Calculations with Stillinger-Weber in LAMMPS 22 Jul 2025 serve to find the biaxial strain in the (100) plane at which the strain normal to the plane of Zn2SeS (Cm) equals -0.4 % within 0.1 %. Runs could be performed at -1, -0.5, +0.5 and +1 % and at no other settings.

Starting at +1 %, the result is -0.8 %. Since a crystal that is stretched in a plane usually gets thinner across it and the present value is too low, -0.5 % is the natural next setting. It yields 0.4 %.

A straight line through the last two runs reaches the target at about +0.50 %. The nearest available setting, +0.5 %, gives -0.4 %. The result meets the target of -0.4 % within the tolerance, so the search stops here.